Objective: an electron affinity of 3.940 eV ± 0.080 eV among 11 films that contain aluminium. Method: r2SCAN in VASP, one candidate per run. Earlier calculations give the following values of mean nearest-neighbour distance for the candidates.

| candidate | crystal structure | film | mean nearest-neighbour distance (Å) |
|---|---|---|---|
| CaLaAlO4(100) | I4mm | 7.4 Å | 2.012 |
| AlSiP3(001) | Pnma | 6.1 Å | 2.263 |
| AlInBSb3(010) | Cm | 8.3 Å | 2.434 |
| GaAlN2(11-20) | P3m1 | 6.3 Å | 1.842 |
| Al2GaIn2P5(11-20) | R3m | 8.0 Å | 2.372 |
| ScAlN2(11-20) | P3m1 | 5.0 Å | 1.889 |
| Sc3Al2N5(100) | C2/m | 13.2 Å | 2.031 |
| AlBPN(11-20) | P3m1 | 9.5 Å | 1.717 |
| AlGa3InP5(11-20) | R3m | 5.9 Å | 2.354 |
| AlGa2N3(100) | Cmc2_1 | 14.2 Å | 1.886 |
| AlBN2(11-20) | R3m | 4.3 Å | 1.570 |

Guiding rule, from earlier results for films that contain aluminium: the mean nearest-neighbour distance and the electron affinity mostly rise together, so a larger mean nearest-neighbour distance points to a larger electron affinity. The search begins with AlInBSb3(010), for which the result is 4.334 eV. Too high. Moving to a smaller mean nearest-neighbour distance, AlGa3InP5(11-20) (2.354 Å) is calculated and yields 4.872 eV. The result for AlGa3InP5(11-20) moved away from the target, against the rule of thumb. Mean nearest-neighbour distance is therefore not the only factor. The search continues. Since the result is above target, Sc3Al2N5(100) is chosen for its smaller mean nearest-neighbour distance of 2.031 Å. It gives 2.904 eV. The last two results, joined by a straight line, point to a mean nearest-neighbour distance of roughly 2.201 Å. Next: AlSiP3(001) (2.263 Å), result 3.908 eV. That matches the target of 3.940 eV, so this crystal is the one sought. The search is complete after four runs.